At which pressure the volume per atom of HfSnO4 (R-3m) comes to 10.586 Å³, within 0.020 Å³, is settled here by calculations with PBEsol in Quantum ESPRESSO. Within this work, runs are possible at 0, 2.5, 5 and 7.5 GPa and at no other settings.

A first run is made at 0 GPa and gives 10.792 Å³.
It is known that pressure lowers the volume per atom. With the present value too high, the next run therefore uses 5 GPa, which yields 10.573 Å³.
Since this result is close enough to the target of 10.586 Å³, the search ends.